### Locating the pressure that yields a desired maximum atomic spin moment for FePt (P4/mmm)

Using SIESTA with vdW-DF2, we search for the pressure that brings the maximum atomic spin moment of FePt (P4/mmm) to 2.96 μB within 0.01 μB. Before the calculations, each crystal structure was relaxed with PBE. Calculations are available only at 0, 5, 10 and 20 GPa.

We start at 10 GPa and obtain 2.89 μB.

Too low, but a single point leaves the direction open, so a second run follows at 5 GPa. It yields 2.93 μB.

Drawing a straight line through the last two results points to about 1.3 GPa. The run at 0 GPa, closest to this, gives 2.96 μB.

This meets the target: at 0 GPa, the result is 2.96 μB, after three runs.